At what strain along [1-100] under uniaxial stress does the band gap of SiC (wurtzite) reach 1.91 eV, to within 0.02 eV? We answer this with LDA calculations in GPAW. Since calculations could be done at -3, -2, -1 and 0 % only, the question must be answered among these values.

The search opens with a run at 0 %, which gives 2.13 eV. The first run used a setting at the end of the available range, and its result was too high. Only settings on one side therefore remain, and the next to try is −2 %, which gives 1.92 eV. This lies within the tolerance, so 1.91 eV counts as reached after two runs in total.